The aim is to find, among 12 crystals that contain indium, one with a formation energy of 1.048 eV/atom, within 0.100 eV/atom. Candidates are calculated one after the other with r2SCAN in VASP.

The mean atomic mass of every candidate is already known and is listed below.

| candidate | structure | mean atomic mass (u) |
|---|---|---|
| AlInB2P4 | Amm2 | 35.9 |
| Ga2InBAs4 | P3m1 | 70.6 |
| In4PN3 | P6_3mc | 66.5 |
| GaIn4BSb6 | Cm | 105.9 |
| YAl2In2N5 | I-4m2 | 44.3 |
| KNa2InF6 | Fm-3m | 31.4 |
| LuAl2InAs4 | P4/mmm | 80.4 |
| InP | zinc blende | 72.9 |
| Sc3InO6 | Pm | 34.6 |
| Ga2In3Tl3C6 | Pm | 83.5 |
| GaInH6N2F6 | Cm | 20.8 |
| Sc9In2SnB3 | P-3m1 | 52.4 |

For crystals that contain indium, earlier results link a higher mean atomic mass to a higher formation energy in most cases. Candidates are chosen with this in mind. The calculation for Sc9In2SnB3 comes first and yields -0.573 eV/atom. Below target, so the next candidate is Ga2In3Tl3C6, with a higher mean atomic mass of 83.5 u. It gives 1.074 eV/atom. With this result inside the tolerance, the crystal is identified and the search is complete after two runs.